We look for an electron affinity of 2.74 eV, within 0.02 eV, among 10 films with (11-20) faces that contain selenium. The electron affinity is calculated with PBE0@PBE in GPAW, one candidate at a time. The geometry of each crystal was relaxed earlier, using PBEsol. We already know the band gap of each candidate from earlier calculations:

```
candidate          crystal structure                    film  band gap (eV)
TlBiTeSe(11-20)                  R3m                   4.4 Å          2.466
Zn3SeS2(11-20)                  P3m1                   3.9 Å          4.569
ZnCdSeS(11-20)                   R3m                   4.1 Å          3.941
ZnSe(11-20)                 wurtzite                   6.0 Å          4.062
Li2Ga2SeS3(11-20)                  –  8 Å, Se at the surface          3.772
ZnHgSeS(11-20)                   R3m                   8.1 Å          2.817
BeCdSeS(11-20)                   R3m                   3.9 Å          4.496
MgZnSeS(11-20)                  P3m1                   7.9 Å          4.416
Zn3TeSeS(11-20)                 P3m1                   8.1 Å          3.517
Zn2SeS(11-20)                    R3m                   5.8 Å          3.874
```

To choose, we use what earlier results show for films with (11-20) faces that contain selenium. Those with a larger band gap mostly have a smaller electron affinity.

Our first calculation is for ZnCdSeS(11-20). It gives 3.02 eV. That is too high. So next we pick a crystal with a larger band gap: BeCdSeS(11-20), at 4.496 eV. It gives 2.78 eV. Too high. The next candidate should have a larger band gap. We choose Zn3SeS2(11-20), whose band gap is 4.569 eV, and get 2.58 eV. After three runs, the search stops here without a match. The results so far, read together with the rule that guided the search, put the wanted band gap between 4.496 eV and 4.569 eV. None of the untried candidates falls in that range. The closest result was for BeCdSeS(11-20), at 2.78 eV.